NaFeAs (P4/nmm): the biaxial strain in the (001) plane that gives a volume per atom of 16.993 Å³ within 0.050 Å³ is sought. Each run uses MACE-MPA-0 in MACE 0.3.16. Only -2.4, -1.2, 0, +1.2 and +2.4 % are open for calculation.

First run at 0 % gives 16.726 Å³. Current result: too low. Because stretching a crystal usually gives it more volume, +2.4 % is the setting to try next. The run gives 17.238 Å³. The last two runs put the target at about +1.3 % on a straight line. The closest setting, +1.2 %, gives 16.978 Å³. At +1.2 % the result, 16.978 Å³, meets the target of 16.993 Å³.